### Screening crystals that contain mercury by transverse speed of sound

Which of 9 crystals that contain mercury has a transverse speed of sound of 2.448 km/s, within 0.030 km/s? We calculate the transverse speed of sound for one candidate at a time, using PET-MAD-S 1.6 in UPET.

We start from what is known. The following table lists the mean atomic mass of each candidate.

```
candidate    structure  mean atomic mass (u)
Cu2HgGeTe4        Ama2                113.84
LiCuHgPbTe4        I-4                123.58
MgZn2Hg3S6        P3m1                 79.10
Al2HgS4            I-4                 54.68
Zn5HgTe5S         P3m1                 99.80
Mg2Hg2TeSe3         Cm                101.79
ZnHgSe2         P6_3mc                105.98
Cs4Hg2Te3S          Pm                134.77
Hg2GeSnBi3P         P1                156.30
```

Earlier results for crystals that contain mercury show that those with a higher mean atomic mass mostly have a lower transverse speed of sound. We use this to guide the choice.

1. The first candidate is Mg2Hg2TeSe3, which gives 1.609 km/s.
2. The result falls short of the target. So we look for a lower mean atomic mass and take Al2HgS4, with 54.68 u. Its result is 2.440 km/s.

That value is near enough to the target, and we stop here with this crystal.